## Which value of the share of Sr replaced by Ba gives SrO2 (Cmcm) the wanted lattice parameter a

This section finds the share of Sr replaced by Ba that gives SrO2 (Cmcm) a lattice parameter a of 5.217 Å, within 0.010 Å. All runs used r2SCAN as implemented in the unnamed plane-wave code. Only 0, 6.25, 12.5 and 25 % are available as settings for the runs.

Starting at 12.5 %, we obtain 5.286 Å.

The value exceeds the target. A second run at 0 % gives 5.151 Å.

A straight line through the last two runs reaches the target at about 6.1 %. The nearest available setting is 6.25 %, which gives 5.219 Å.

The target was 5.217 Å, and this result is within the tolerance. The search ended after three runs.